**Screening crystals that contain antimony for a wanted density of states at the Fermi level**

Question: which of 14 crystals that contain antimony has a density of states at the Fermi level of 0.52 states/eV per atom, within 0.03 states/eV per atom? The density of states at the Fermi level is calculated for one candidate at a time, with PBE in VASP 6.6.1. Each candidate already has a calculated mean nearest-neighbour distance. These are:

```
candidate,structure,mean nearest-neighbour distance (Å)
AuSbSe2,C2/m,2.7779
CuSbS2,C2/m,2.5630
Mn4Sb3As,P-6m2,2.6767
GeSb,rock salt,2.9101
CrWSb2,P-3m1,2.7532
Pd2BiSb,P-6m2,2.8149
B2SbN,P3m1,1.7947
NaSbO3,cubic perovskite,2.1447
AlGaSbN,Pmm2,2.1595
Ga2In2Sb3P,R3m,2.6652
VWSb2,P-3m1,2.7561
Ga2SbP,P3m1,2.4704
AuSbTe2,R-3m,2.9910
Ga3Sb2As,P3m1,2.5879
```

Among crystals that contain antimony, a larger mean nearest-neighbour distance mostly goes with a higher density of states at the Fermi level, according to earlier results. The choice follows this.

Run 1 is AuSbSe2. Result: 0.25 states/eV per atom.

To bring the value up, GeSb is chosen (mean nearest-neighbour distance 2.9101 Å, larger). Result: 0.54 states/eV per atom.

Search ends at GeSb, which gives 0.54 states/eV per atom.